At what strain along [001] under uniaxial stress does the volume per atom of SrTi2PbO6 (Fm-3m) reach 12.088 Å³, within 0.010 Å³? This is determined by calculations with PBEsol in GPAW. Runs may be made at -2, -1, 0, +1 and +2 %. No other settings are possible.

The search begins at -2 %, with a result of 11.858 Å³. It is known that stretching a crystal usually gives it more volume. With the current value too low, this points to 0 % as the next setting, which gives 11.970 Å³. By a linear estimate from the last two runs, the target lies near +2.1 %. The closest available setting, +2 %, gives 12.088 Å³. This value meets the tolerance, and no further runs are needed.

All runs described above are listed below in the order in which they were made.

```
strain (%)	volume per atom (Å³)
-2	11.858
0	11.970
2	12.088
```